Target: a shear modulus of 18 GPa, within 3 GPa, among 9 crystals of space group R3m that contain carbon. Candidates are computed one by one using SevenNet-l3i5 in SevenNet 0.13.0.

The table lists the formation energy of each candidate, taken from earlier calculations.

| candidate | formation energy (eV/atom) |
|---|---|
| TiTaSiC | -0.74 |
| TaMoSiC | -0.36 |
| TiWCN | -0.67 |
| Zr2Hf2CN2 | -1.28 |
| TiNbSiC | -0.73 |
| ZrVWC2 | -0.40 |
| SiGePbC | 0.29 |
| TiVSiC | -0.73 |
| Ru4GeC3 | 0.35 |

Among crystals of space group R3m that contain carbon, a higher formation energy has mostly gone with a lower shear modulus in earlier results. The choice follows this.

1. The search begins with TiWCN, at 88 GPa.
2. Above the target, hence Ru4GeC3 next, whose formation energy of 0.35 eV/atom is higher. Result: 21 GPa.

That matches 18 GPa within tolerance, and this crystal is the one looked for, found after two runs.